For WMoTe4 (single layer), we search for the share of Te replaced by S that gives a formation energy of −0.49 eV/atom, within 0.03 eV/atom. Each run uses PBE in Quantum ESPRESSO. We pick the answer from 0, 25, 50, 75 and 100 %, because those are the only settings we can run.

Starting at 100 %, we obtain −0.69 eV/atom. Our first run sits at an extreme setting, and its value comes out too low. Only settings on one side remain, so we try 75 % next, which gives −0.59 eV/atom. A straight line through the last two points meets the target at roughly 50 %. At 50 %, the nearest setting, we get −0.50 eV/atom. This meets the target of −0.49 eV/atom within the tolerance, which ends the search after three runs.